# Pressure and the minimum direct gap of MgF2 (rutile)

For MgF2 (rutile), which pressure gives a minimum direct gap of 7.121 eV within 0.020 eV? Calculations with PBEsol in FLEUR decide. Runs can be made only at 0, 2, 4 and 6 GPa.

At 0 GPa, the first run gives 6.877 eV. The starting setting was at one end of the range, and it fell short. Hence only settings on the opposite side are left, and 2 GPa is tried next, giving 7.006 eV.

The last two runs, joined by a straight line, put the target near 3.8 GPa. Run at 4 GPa, the closest available: 7.126 eV. This is within the tolerance, and the search ends.